Using pressure to steer MgAl2C2 (P-3m1) toward a chosen c-axis lattice thermal conductivity at 300 K

This search concerns MgAl2C2 (P-3m1): which pressure gives a c-axis lattice thermal conductivity at 300 K of 15.76 W/(m K), within 0.30 W/(m K)? Each run is a PBEsol calculation in VASP. The settings available for the runs are 0, 2, 4 and 8 GPa, and no others.

Run one is at 0 GPa. It gives 14.01 W/(m K). The value from the first run, made at the extreme setting, is too low. With only one direction left, we take 4 GPa next. The result is 17.23 W/(m K).

The linear estimate from the last two runs puts the target near 2.2 GPa. We run at 2 GPa, the closest setting available, and get 15.58 W/(m K). That is within the tolerance, and the search ends after three runs.